**Search over biaxial strain in the (001) plane for a set minimum direct gap in ZrTiPb2O6 (I4mm)**

Question: which biaxial strain in the (001) plane brings the minimum direct gap of ZrTiPb2O6 (I4mm) to 2.65 eV, within 0.01 eV? Method: PBEsol in GPAW 26.7.0. The choice of setting is limited to -1.5, -0.75, 0, +0.75 and +1.5 %.

First run: 2.46 eV at 0 %. The result is too low. With only one point, the direction is unknown. A second run at +0.75 % gives 2.40 eV.

A linear estimate from the last two runs puts the target near -2.37 %. The run is made at -1.5 %, the closest available setting. The result is 2.65 eV. The result meets the target within the tolerance. No further runs are needed.